Sought: a crystal, out of 14 crystals that contain tantalum, whose density is within 0.4 g/cm³ of 8.8 g/cm³. Method: SevenNet-0. Program: SevenNet 0.13.0. One candidate per run.

Known mean atomic mass of the candidates:

<table>
<tr><th>candidate</th><th>structure</th><th>mean atomic mass (u)</th></tr>
<tr><td>Ba2LaTaO6</td><td>Pmm2</td><td>69.05</td></tr>
<tr><td>TaAgO3</td><td>R-3c</td><td>67.36</td></tr>
<tr><td>HfTaC</td><td>R3m</td><td>123.82</td></tr>
<tr><td>TaNb5As2P4</td><td>Imm2</td><td>76.60</td></tr>
<tr><td>TaNbRe2</td><td>C2/m</td><td>161.57</td></tr>
<tr><td>TaNbW2</td><td>F-43m</td><td>160.38</td></tr>
<tr><td>TaGe</td><td>P6_3/mmc</td><td>126.79</td></tr>
<tr><td>Ta3AlC2</td><td>P6_3/mmc</td><td>98.98</td></tr>
<tr><td>TaNbC</td><td>P3m1</td><td>95.29</td></tr>
<tr><td>TaNbO5</td><td>Pmm2</td><td>50.55</td></tr>
<tr><td>MgTa2O6</td><td>Cmmm</td><td>53.58</td></tr>
<tr><td>KLiTa2O6</td><td>Cmmm</td><td>50.39</td></tr>
<tr><td>TaW2C3</td><td>P-6m2</td><td>97.44</td></tr>
<tr><td>TiTaCo6</td><td>P4/mmm</td><td>72.80</td></tr>
</table>

For crystals that contain tantalum, earlier results indicate that the density is mostly higher when the mean atomic mass is higher. This is used to select candidates.

TaW2C3 is taken first. Result: 14.7 g/cm³.

This is too high, so a crystal with a lower mean atomic mass is next: KLiTa2O6, with a mean atomic mass of 50.39 u. It gives 6.6 g/cm³.

Linear estimate from the last two points: target at a mean atomic mass of about 63.17 u. Closest remaining candidate: TaAgO3, at 67.36 u. Result: 8.9 g/cm³.

This crystal satisfies the tolerance for the target value 8.8 g/cm³, which ends the search after three runs.